This workflow searches for the strain along [001] under uniaxial stress that brings the volume per atom of MoP2 (C2/m) to 14.49 Å³ (tolerance 0.02 Å³). Each run is an r2SCAN calculation in the unnamed code. Runs are possible at -2.4, -1.2, 0, +1.2 and +2.4 % and at no other setting.

We start at 0 %, which gives 14.64 Å³. Because stretching a crystal usually gives it more volume and the current value is too high, the workflow selects -1.2 % as the next setting. It returns 14.56 Å³. Drawing a straight line through the two most recent points suggests about -2.3 %. The closest setting that can be used is -2.4 %, yielding 14.50 Å³. That is within the tolerance of the target value, and no further runs are needed.